This section records a search for the pressure at which the lattice parameter c of NbN (WC type) equals 2.870 Å to within 0.001 Å. All runs used MACE-MPA-0 in MACE. The answer has to come from runs at 0, 3, 6, 9 and 12 GPa, as I cannot run at any other setting.

At 12 GPa, the first run gives 2.860 Å. The current value is too low. From physics, pressure usually shortens the lattice parameters. The next setting is therefore 9 GPa, and there the value is 2.865 Å. Drawing a straight line through the last two points puts the target at about 6.0 GPa. At 6 GPa, the closest available setting, the result is 2.870 Å. The result meets the target of 2.870 Å within the tolerance, so the search ends after three runs.